# Search for a target band gap among crystals that contain tellurium

The band gap of 15 crystals that contain tellurium is calculated one candidate after another with r2SCAN+D4 in VASP 6.6.1, until one is within 0.1 eV of 0.6 eV. Structural relaxation had been carried out beforehand with PBEsol. The mean atomic mass of each candidate is already known and is listed below.

\begin{tabular}{lrr}
\hline
candidate & structure & mean atomic mass (u) \\
\hline
Cd4HgTe5 & R3m & 128.8 \\
CdTe & zinc blende & 120.0 \\
ZnBe3Te4 & P-43m & 75.4 \\
NaLiTe2 & P6\_3/mmc & 71.3 \\
HgTe & zinc blende & 164.1 \\
Mg4Te2SeS & Cm & 57.9 \\
Hg4TeS3 & I-42m & 128.3 \\
ZnCdTe2 & I-42d & 108.2 \\
SrTe & rock salt & 107.6 \\
Cd4TeSe3 & P6\_3mc & 101.8 \\
Zn5TeS4 & R3m & 58.3 \\
Ga2TeSeS & Cc & 75.6 \\
Cs2SiTe4 & P-1 & 114.9 \\
TeO2 & P4\_32\_12 & 53.2 \\
LiTeH & Pmc2\_1 & 45.2 \\
\hline
\end{tabular}

The choice was guided by earlier results for crystals that contain tellurium, in which a higher mean atomic mass mostly comes with a smaller band gap.

1. For the first candidate, NaLiTe2, the result is 0.3 eV.
2. Since the value is too low, the next candidate should have a lower mean atomic mass. Zn5TeS4 (58.3 u) is chosen and gives 0.7 eV.

With this result the search is complete: this crystal is the one required.